One candidate at a time, MACE-MPA-0 calculations in MACE 0.3.16 give the estimated Vickers hardness of 12 crystals that contain phosphorus until one reaches 5.45 GPa, within 0.10 GPa. Candidates and their formation energy, from earlier calculations:

\begin{tabular}{lrr}
\hline
candidate & structure & formation energy (eV/atom) \\
\hline
In7As6P & R3m & -0.24 \\
Al3As2P & Cmc2\_1 & -0.53 \\
In3SbAsP & Pm & -0.17 \\
GaIn6P7 & R3 & -0.25 \\
Al2Ga4PN5 & P3m1 & -0.60 \\
In5P3N2 & R3m & 0.02 \\
Ga2In3AsP4 & R3m & -0.28 \\
In3As2P & Imm2 & -0.25 \\
Ga4SbAsP2 & Cm & -0.30 \\
AlIn3P3N & P3m1 & -0.18 \\
Al3P2N & C222 & -0.76 \\
Al2In4Sb3P3 & P3m1 & -0.18 \\
\hline
\end{tabular}

Earlier results for crystals that contain phosphorus show that a higher formation energy mostly goes with a lower estimated Vickers hardness. This guides the choice. The first candidate is In5P3N2. Its estimated Vickers hardness comes out as 4.58 GPa. The last result is below the target, so the search moves to a lower formation energy. In3SbAsP, with -0.17 eV/atom, gives 2.95 GPa. The result for In3SbAsP moved away from the target, against the rule of thumb. Formation energy is not all that counts. To bring the value up, the next candidate has a lower formation energy: Ga4SbAsP2 (-0.30 eV/atom). It returns 4.90 GPa. Below target, so Al2Ga4PN5 is chosen for its lower formation energy of -0.60 eV/atom. It yields 10.63 GPa. Too high. A crystal with a higher formation energy comes next: Al3As2P, at -0.53 eV/atom. It gives 5.41 GPa. Done in five runs: this crystal is the one that was looked for.